Which of the crystals that contain carbon meets a set band gap

Among 9 crystals that contain carbon, one with a band gap of 2.43 eV, within 0.20 eV, was sought. Candidates were calculated one after another with mBJ in VASP. Before these calculations, the structures were relaxed with r2SCAN.

The mean atomic mass of each candidate was already known and is listed below.

```
candidate   structure  mean atomic mass (u)
CdCO3            R-3c                 34.48
K2CaC2O6         R-3m                 21.66
Si7SnC8         F-43m                 25.71
Ag2CO3       P6_3/mmc                 45.96
CdSe3C           R-3c                 72.27
Si7PbC8         F-43m                 31.24
Si5Ge2SnC4         R3                 37.70
NaZnCO3F        P-6m2                 23.91
Si3GeSnC5      C222_1                 33.56
```

Earlier results for crystals that contain carbon showed that those with a higher mean atomic mass mostly had a smaller band gap. This trend guided the choice of candidates.

First, Si5Ge2SnC4 was calculated. Its band gap came out as 1.14 eV. Too low. A lower mean atomic mass was sought, and Si7SnC8, at 25.71 u, gave 2.17 eV. A straight line through the two latest results set the target near a mean atomic mass of 22.68 u, so K2CaC2O6, at 21.66 u, was calculated next. It gave 6.71 eV. From the last two points, a straight line gave about 25.48 u for the mean atomic mass at the target. NaZnCO3F, with 23.91 u, was nearest among those left and gave 6.01 eV. The search ended without a match. Based on the results so far and the rule that guided the search, the wanted crystal was expected to have a mean atomic mass between 23.91 u and 25.71 u, but no untried candidate fell in that range. The closest result was that of Si7SnC8, at 2.17 eV.